## Finding the biaxial strain in the (001) plane at which SrTiGeO5 (P2_1/c) reaches a set minimum direct gap

We look for the biaxial strain in the (001) plane that brings the minimum direct gap of SrTiGeO5 (P2_1/c) to 3.143 eV, within 0.010 eV, calculating each setting with PBEsol in the unnamed code. Only the settings -2.4, -1.2, 0, +1.2 and +2.4 % are available, so the search is limited to these values.

Run one is at +1.2 %. It gives 2.980 eV. That is too low. One run does not show which way to go, so a second run follows at 0 %. It gives 3.044 eV. From the last two runs, a linear estimate points to -1.9 %. Rounding to the nearest available setting, we run at -2.4 % and obtain 3.149 eV. The result matches the target within the tolerance, so we stop here.